The aim is to find the pressure at which AlCuPtRh (F-43m) attains a Fermi velocity of 3.789 ×10⁵ m/s, to within 0.006 ×10⁵ m/s. Calculations with PBE in CP2K provide the answer. Only the settings 0, 3, 6 and 9 GPa enter the calculations, so the answer must come from among them.

We begin at 0 GPa and obtain 3.746 ×10⁵ m/s. Because the opening run already sits at the end of the range and falls short of the target, the search can only continue in one direction. The next run uses 3 GPa and yields 3.778 ×10⁵ m/s. A further step in the same direction, to 6 GPa, follows and gives 3.809 ×10⁵ m/s. No available setting meets the target. The target of 3.789 ×10⁵ m/s lies between the results for 3 GPa and 6 GPa, which are neighbours, and 3 GPa comes closest with 3.778 ×10⁵ m/s. Linear interpolation between them places the target near 4.1 GPa.

For reference, the table below gives the full sequence of runs described so far.

```json
[
  {"pressure (GPa)": 0, "mean Fermi velocity (×10⁵ m/s)": 3.746},
  {"pressure (GPa)": 3, "mean Fermi velocity (×10⁵ m/s)": 3.778},
  {"pressure (GPa)": 6, "mean Fermi velocity (×10⁵ m/s)": 3.809}
]
```